# Screening crystals that contain nitrogen by effective hole mass

The aim is to find, among 12 crystals that contain nitrogen, one with an effective hole mass of 0.35 mₑ, give or take 0.03 mₑ. Candidates are calculated one by one with PW91 in SIESTA. Structure relaxation was done separately, with PBEsol, ahead of the calculations reported here.

Earlier calculations already give the band gap of each candidate:

| candidate | structure | band gap (eV) |
|---|---|---|
| AlGaB2N4 | Amm2 | 3.18 |
| Si3N4 | P31c | 4.63 |
| GaInB2N4 | I-4 | 2.85 |
| Ca3AsN | Pnma | 0.91 |
| YScAlN3 | C2/c | 0.53 |
| YSc2InN4 | Cccm | 0.75 |
| Sc2Al3Ga2N7 | Cm | 2.06 |
| Sc2AlGaN4 | R3m | 0.72 |
| Y2Sc2Al3N7 | Cm | 0.94 |
| Sc2Al3In2N7 | Cm | 2.30 |
| ScAlN2 | R-3m | 0.75 |
| ScGaN2 | R-3m | 1.44 |

Earlier results for crystals that contain nitrogen show that those with a larger band gap mostly have a larger effective hole mass, which helps guide the choice. The search opens with Sc2Al3Ga2N7, and the result is 0.53 mₑ. Above target. Next is ScGaN2, chosen for its smaller band gap (1.44 eV), and it gives 0.63 mₑ. The result for ScGaN2 moved away from the target, against the rule of thumb, so band gap is not all that counts. The search goes on. To bring the value down, the search moves to a smaller band gap and takes YScAlN3 (0.53 eV), which gives 0.38 mₑ. This crystal meets the target, so the search is done.